Among 12 crystals of four elements, we look for one with a band gap of 2.8 eV, within 0.1 eV. The band gap is calculated with LDA in Quantum ESPRESSO for one candidate after another. Earlier calculations give the following values of formation energy for the candidates.

\begin{tabular}{lr}
\hline
candidate & formation energy (eV/atom) \\
\hline
Ba2TaAlO6 (Fm-3m) & -3.4191 \\
Li2TaVO6 (R3) & -2.8110 \\
Sc2AlInN4 (Pmm2) & -1.4513 \\
Zn2GeSe2S2 (P-42m) & -0.5674 \\
Y2MnAlO6 (P4/mmm) & -3.1879 \\
Sc2Ru2AsP (P-6) & -1.1204 \\
Mo2TeSe2S (P3m1) & -0.6600 \\
Ti4Al2CN (P-3m1) & -1.1013 \\
Sr2HfTiO6 (I4/m) & -3.6697 \\
InCd2AuSe4 (I-42m) & -0.3776 \\
TaAg3Sb2O9 (P-3m1) & -1.4486 \\
HfTiGe2O6 (Fm-3m) & -2.3904 \\
\hline
\end{tabular}

Among crystals of four elements, a higher formation energy has mostly gone together with a smaller band gap in earlier results, and this guides our choice. The first candidate is Li2TaVO6, and its band gap comes out as 2.4 eV. We fall short of the target, so the next candidate is Y2MnAlO6, with a lower formation energy of -3.1879 eV/atom. Its result is 0.0 eV. The value for Y2MnAlO6 lies further from the target, which the rule of thumb did not predict. So the formation energy is not all that matters, and we go on. Since we are below the target, we choose a crystal with a lower formation energy. Sr2HfTiO6, at -3.6697 eV/atom, gives 2.8 eV. This crystal meets the requirement, which completes the search.